Here the goal is a mean nearest-neighbour distance of 1.9656 Å for MgZnO2 (R3m), to within 0.0007 Å, by adjusting the biaxial strain in the (10-10) plane. I did the calculations with PET-OMAD-S in UPET. Keep in mind that I can only compute at -2.25, -1.5, -0.75 and 0 %.

First I tried 0 %. That gives 1.9708 Å. So far the value is too high. We know that stretching a crystal usually moves its atoms apart, so the next setting I tried was -0.75 %. It gave 1.9656 Å. Since this is within the tolerance, I ended the search here.